## Target formation energy within crystals that contain titanium

Target: a formation energy of -1.03 eV/atom, within 0.04 eV/atom, among 12 crystals that contain titanium. Calculations run one candidate at a time, with PET-OMat-S in UPET.

Known mean nearest-neighbour distance of the candidates, taken from earlier calculations:

| candidate | structure | mean nearest-neighbour distance (Å) |
|---|---|---|
| Ti2VCN2 | I4/mmm | 2.09 |
| Ti4Si3Ge | C2/m | 2.62 |
| Ti2CrSi6 | C222 | 2.50 |
| TiMo | CsCl type | 2.74 |
| Ti2SiSn | Pmmm | 2.75 |
| Ti2NiSe2S2 | Cm | 2.43 |
| BaLiTiH6 | F-43m | 2.02 |
| Hf2TiNbSi4 | Pmmm | 2.63 |
| Zr2Ti2Si3Ge | Pm | 2.57 |
| TiWTe8 | P422 | 2.85 |
| Ti4CrN3 | P6_3/mmc | 2.18 |
| TiMn2Co4Sb | P4/nmm | 2.56 |

Among crystals that contain titanium, a larger mean nearest-neighbour distance has mostly gone with a higher formation energy in earlier results, so that guides which candidate to try. Starting with Ti2SiSn: -0.29 eV/atom. Since the value is too high, Ti4CrN3 is tried next for its smaller mean nearest-neighbour distance of 2.18 Å. It gives -1.29 eV/atom. That is below the target, so the next candidate should have a larger mean nearest-neighbour distance: Ti2NiSe2S2, whose mean nearest-neighbour distance is 2.43 Å. It gives -1.03 eV/atom. Close enough to -1.03 eV/atom, so this crystal is the one looked for.